Which of 13 crystals of space group Cm has a formation energy of −0.466 eV/atom, within 0.100 eV/atom? The formation energy is calculated with PBE in SIESTA, one candidate at a time. For each candidate, the volume per atom is known from earlier calculations:

\begin{tabular}{lr}
\hline
candidate & volume per atom (Å³) \\
\hline
CoNi6PdSi4Ge4 & 13.312 \\
SiSn & 28.177 \\
Bi2Sb2PClO4 & 19.084 \\
Al5Sb2P3 & 24.492 \\
MgZn3CdO5 & 13.172 \\
Al3NiAg3 & 15.630 \\
TaVAl2O8 & 11.612 \\
WMoSi3Ge & 14.200 \\
MgTi2ZnO6 & 11.977 \\
Al3Ga3P5N & 19.423 \\
Al3Ga2InN6 & 11.932 \\
Cd6SnTe6Se & 29.004 \\
HfIn2GeO7 & 14.753 \\
\hline
\end{tabular}

Among crystals of space group Cm, a larger volume per atom mostly goes with a higher formation energy, according to earlier results. The search uses this.

1. Calculated first, TaVAl2O8 gives −2.785 eV/atom.
2. The value is too low, so Al5Sb2P3 is tried next for its larger volume per atom of 24.492 Å³. It gives −0.405 eV/atom.

The search therefore ends here with the crystal sought.